The question was which of 8 crystals of space group I4/m would reach a Young's modulus of 47 GPa, to within 10 GPa. To answer it, the Young's modulus was calculated for one candidate after another with PET-OMAD-S, using UPET 0.3.1. The table below lists the volume per atom of each candidate, taken from earlier calculations.

| candidate | volume per atom (Å³) |
|---|---|
| Sc4AlN5 | 10.626 |
| Ni4W | 11.284 |
| Cs5Br4Cl | 45.320 |
| AgW4 | 15.950 |
| Re5As4 | 16.590 |
| Hf5CN4 | 11.540 |
| YIn4N5 | 12.944 |
| B2Te5 | 25.446 |

The choice was guided by earlier results for crystals of space group I4/m, in which a larger volume per atom was mostly found together with a lower Young's modulus. The search began with Hf5CN4. Its Young's modulus came out as 410 GPa. This was too high, so a crystal with a larger volume per atom was chosen next: Cs5Br4Cl, whose volume per atom was 45.320 Å³. It gave 15 GPa. Because the result was too low, the search turned to a smaller volume per atom. B2Te5, with a volume per atom of 25.446 Å³, gave 63 GPa. After three runs, the search ended without a match. Based on the results so far and the rule that guided the search, the wanted crystal should have had a volume per atom between 25.446 Å³ and 45.320 Å³, but none of the untried candidates fell in that range. The closest result was that of B2Te5, at 63 GPa.